The aim is to identify, among 9 crystals that contain calcium, one with a minimum direct gap of 6.721 eV within 0.100 eV, and to this end the candidates are calculated one at a time with mBEEF in VASP. Already known for each candidate is the mean atomic mass, which the following table lists.

```
candidate,structure,mean atomic mass (u)
Ca2SeS,P-4m2,47.8
CaSiAsP,I2_12_12_1,43.5
CaAl2Te4,P-42m,86.3
Ca2GeO4,I4/mmm,31.0
Ca2NiPtO6,P-3m1,43.0
CaWS4,I4_1/a,58.7
SrCa2As2,P-3m1,63.5
Ca2AuN,R3m,72.8
Ca4ClF7,Pm,27.4
```

The choice of candidates is guided by earlier results for crystals that contain calcium, in which the minimum direct gap is mostly smaller where the mean atomic mass is higher.

The first crystal calculated is CaAl2Te4, which gives 1.992 eV. The result is too low, so a candidate with a lower mean atomic mass is needed, and Ca2NiPtO6, at 43.0 u, gives 1.483 eV. The outcome for Ca2NiPtO6 goes against the rule of thumb, since it lies further from the target, and so the mean atomic mass cannot be all that matters. The search carries on. Because the value is below the target, Ca4ClF7 is tried next, since its mean atomic mass of 27.4 u is lower. It returns 6.780 eV. It follows that this is the crystal being looked for, found after three runs.